### Finding the biaxial strain in the (0001) plane that gives WMo3C4 (P6_3/mmc) a chosen in-plane stress

Using PET-OMAD-S in UPET, we search for the biaxial strain in the (0001) plane at which the in-plane stress of WMo3C4 (P6_3/mmc) comes to -7.9 GPa, allowing a deviation of 2.0 GPa. The calculations cover only the settings -2.4, -1.2, +1.2 and +2.4 %.

A first calculation at -2.4 % returns -17.6 GPa. So far the value is too low. Given that more stretching needs more tensile stress, the search turns to -1.2 %, where the calculation yields -8.3 GPa. This meets the target -7.9 GPa within the tolerance and ends the search after two runs.